Finding the pressure that gives CdAs2 (I4_122) its wanted mean nearest-neighbour distance

We ask at which pressure the mean nearest-neighbour distance of CdAs2 (I4_122) reaches 2.5241 Å, within 0.0007 Å, and answer this with calculations using PET-MAD-S 1.6 in UPET 0.3.1. Runs are available at 0, 0.5, 1 and 1.5 GPa and at no other settings.

At 0 GPa, the first calculation yields 2.5338 Å.

The search now has a value that is too high. Because pressure usually brings the atoms closer together, it turns to 0.5 GPa, and this run produces 2.5287 Å.

A linear estimate places the target at about 0.95 GPa. Taking the nearest available setting, 1 GPa, we obtain 2.5239 Å.

This is within the tolerance of the target value, so the search ends.